Screening crystals of space group P3m1 for a target maximum zone-centre phonon frequency without LO shift

Aim: a crystal among 10 crystals of space group P3m1 with a maximum zone-centre phonon frequency without LO shift of 259 cm⁻¹, within 20 cm⁻¹. Method: PBEsol in VASP, one candidate at a time. Earlier calculations give the following volume per atom for the candidates.

```
candidate	volume per atom (Å³)
AlIn3P4	24.08
Mg2Hg2SeS3	24.85
Ga4SbAs2P	23.43
Hg2TeS	29.96
Ca2PCl	27.72
ZrSi7C8	10.99
Mg3Zn2CdS6	21.77
InSiCN	12.54
AlIn2Bi3	35.85
CuAg2Sn	17.58
```

Among crystals of space group P3m1, a larger volume per atom has mostly gone with a lower maximum zone-centre phonon frequency without LO shift in earlier results. I let this guide my choice.

For the first candidate, Ga4SbAs2P, the result is 346 cm⁻¹. With the result above the target, I go to a larger volume per atom and calculate Mg2Hg2SeS3 (24.85 Å³). It gives 343 cm⁻¹. Too high. The next candidate has a larger volume per atom: Ca2PCl (27.72 Å³). The result is 270 cm⁻¹. With this crystal the target is met, and I end the search after three runs.